**Crystals that contain zirconium with a target formation energy: a computational search**

Among 11 crystals that contain zirconium, we seek one with a formation energy of -1.459 eV/atom within 0.100 eV/atom. The formation energy is calculated for one candidate at a time with MACE-MPA-0 in MACE 0.3.16.

The mean nearest-neighbour distance of each candidate, known from earlier calculations, is listed below.

\begin{tabular}{lrr}
\hline
candidate & structure & mean nearest-neighbour distance (Å) \\
\hline
Zr3HfO8 & C222 & 2.09 \\
Zr3W3C5 & Cm & 2.13 \\
BaSrZrHfO6 & I-4 & 2.23 \\
YZrCo6B4 & P6/mmm & 2.19 \\
Zr2Hf3SnO2 & C2 & 2.25 \\
Sr2ZrTiO6 & P4mm & 2.12 \\
YZrPt2 & Amm2 & 2.84 \\
ZrPt & CsCl type & 2.91 \\
Zr2TiO6 & Immm & 2.15 \\
ZrNiSi2 & Pmc2\_1 & 2.45 \\
ZrWSi2 & Pmc2\_1 & 2.51 \\
\hline
\end{tabular}

As earlier results for crystals that contain zirconium show, candidates whose mean nearest-neighbour distance is larger usually have a formation energy that is higher as well. The search is steered by this trend.

The first candidate is BaSrZrHfO6, with a calculated formation energy of -3.455 eV/atom. This result is too low, so a crystal with a larger mean nearest-neighbour distance is chosen next: ZrWSi2, with a mean nearest-neighbour distance of 2.51 Å. It gives -0.372 eV/atom. A straight line through the last two results places the target at a mean nearest-neighbour distance of about 2.41 Å. Among the remaining candidates, ZrNiSi2 (2.45 Å) comes closest and gives -0.440 eV/atom. The value lies above the target. The next candidate, Zr2Hf3SnO2, has a smaller mean nearest-neighbour distance of 2.25 Å and gives -1.408 eV/atom. Accordingly, this is the crystal in question, and the search ends here.